Which volume per atom puts the pressure of Co (fcc) at 6 GPa, allowing 2 GPa either way? Runs with BLYP in the unnamed code provide the answer. Runs were possible at a fixed set of values, namely 9.937, 10.369, 10.801, 11.233, 11.665 and 12.097 Å³.

A first run at 11.233 Å³ returns -8 GPa. The result is too low. Basic physics says that a smaller volume means a higher pressure. This makes 9.937 Å³ the sensible next setting. It returns 22 GPa. A straight line through the last two runs reaches the target at about 10.63 Å³. The nearest available setting is 10.801 Å³, which gives 0 GPa. Drawing a straight line through the last two results points to about 10.57 Å³. The closest setting we can use is 10.369 Å³. It gives 10 GPa. The search stops here with no setting that fits. Neighbouring settings 10.369 Å³ and 10.801 Å³ give results on either side of 6 GPa. Neither is within the tolerance. Setting 10.369 Å³ comes closest, with 10 GPa. Linear interpolation puts the target at around 10.54 Å³.